The aim was to find the biaxial strain in the (001) plane at which the volume per atom of AgSnF6 (P-1) reached 13.467 Å³, within 0.040 Å³. This was done with LDA calculations in VASP 6.6.1. The calculations were restricted to the settings -3, -1.5, 0, +1.5 and +3 %, and no other values were accessible.

The search began at 0 %, which gave 13.357 Å³.

At this stage the result was too low. It is known that stretching a crystal usually gives it more volume, so the search moved to +3 %. There the value was 13.766 Å³.

A straight line through the last two runs reached the target at about +0.8 %. The nearest available setting was +1.5 %, which gave 13.560 Å³.

For 0 % and +1.5 %, two neighbouring settings, the results enclosed the target of 13.467 Å³ without either coming within the tolerance. I therefore recorded +1.5 % as the closest, with 13.560 Å³. Along a straight line between the two results, the target was reached at about +0.8 %.